### Si3Ge (P3m1): the strain along [0001] under uniaxial stress at which a target uniaxial stress is reached

The question is at which strain along [0001] under uniaxial stress the uniaxial stress of Si3Ge (P3m1) reaches -2.490 GPa, within 0.300 GPa. It is answered by Tersoff calculations in LAMMPS. Only the settings -1.6, -0.8, +0.8 and +1.6 % can be used for the runs.

The first run is made at -0.8 %, and -1.334 GPa is obtained. It is known that more stretching needs more tensile stress. With the current value too high, the search was therefore moved to -1.6 %, which gave -2.682 GPa. With this, the target of -2.490 GPa is met within the tolerance, and the search is ended.